This search looks for the strain along [001] under uniaxial stress that brings the minimum direct gap of KLaTi2O6 (Amm2) to 2.89 eV within 0.02 eV, using SIESTA 5.4.2 with PBEsol+U. Before these calculations, the crystal structures had been relaxed with PBE. Calculations are possible at -2, -1, 0, +1 and +2 %, and at no other settings.

To begin, we calculate at -1 %. The result is 2.65 eV. Too low so far. A second run at +1 % will show which direction to take, and it gives 2.83 eV.

Going by a straight line through the two latest results, the target should be at roughly +1.7 %. So we take +2 %, the nearest available, and obtain 2.90 eV. Since the value is within the tolerance, the workflow stops at this point.